To see where the mean nearest-neighbour distance of InSb (zinc blende) comes to 2.7666 Å within 0.0090 Å, I varied the share of In replaced by Ga and calculated each case with PET-OMat-S in UPET 0.3.1. Any run I do has to be at one of 0, 37.5, 62.5, 87.5 and 100 %, as no other settings are possible.

My first run, at 0 %, gave 2.8726 Å. The value from my first run was too high, and that run had used the last setting available in that direction. That left one side only, so I tried 37.5 % and got 2.7631 Å. This meets the target of 2.7666 Å within the tolerance, and I ended the search after two runs.